The task is to find the strain along [0001] under uniaxial stress at which ZrSnPb2O6 (R3m) has a volume per atom of 14.56 Å³, to within 0.01 Å³. The calculations use PBE in VASP. Only the following settings are available for runs: -2.25, -1.5, -0.75 and 0 %.

The first run, at -2.25 %, gives 14.50 Å³. Here stretching a crystal usually gives it more volume. With the value so far too low, that places the next run at -1.5 %, and the result there is 14.56 Å³. The value falls within the tolerance, so no further runs are needed. In all, the search took two runs.